This section searches 11 crystals that contain strontium for one with a refractive index of 2.184. A deviation of 0.030 is allowed. Each candidate is calculated separately with PBEsol in VASP 6.6.1.

For each candidate, the band gap is already known from earlier work. The table shows these values.

| candidate | band gap (eV) |
|---|---|
| Sr2ZrPbO6 (Fm-3m) | 2.7 |
| SrTi2SnO6 (P4mm) | 1.2 |
| SrMgFeH6 (F-43m) | 1.4 |
| Sr3SbCl3 (Pm-3m) | 1.5 |
| SrBiSbO6 (P312) | 1.7 |
| SrMgO4 (P2_1/c) | 2.6 |
| SrCa2N2 (P-3m1) | 1.6 |
| SrMgTi2O6 (Fm-3m) | 1.9 |
| SrCaBrN (P2/m) | 1.9 |
| SrBrF (P4/nmm) | 5.0 |
| SrTiO3 (R3m) | 1.9 |

Earlier results for crystals that contain strontium show a trend. Those with a larger band gap mostly have a lower refractive index. We use this to guide the choice.

1. For the first run, I chose SrCa2N2. Its calculated refractive index is 2.486.
2. Since the value is too high, the search moves to a larger band gap. The next candidate is Sr2ZrPbO6, with 2.7 eV. It gives 2.193.

The result lies within the tolerance. This crystal is the answer, found after two runs.